**Si3Ge3N8 (R3): setting the minimum direct gap by strain along [0001] under uniaxial stress**

Goal: find the strain along [0001] under uniaxial stress at which Si3Ge3N8 (R3) has a minimum direct gap of 2.84 eV within 0.01 eV, using PBE calculations in VASP 6.6.1. At settings other than -0.5, 0, +0.5 and +1 %, no runs can be done.

With 0 % as the starting point, the value is 2.91 eV. With the value above target and no direction yet known, a run at -0.5 % follows and yields 2.93 eV. The last step led away from the target. Reversing to +1 % gives 2.84 eV. The target of 2.84 eV is met within the tolerance, and the search is complete after three runs.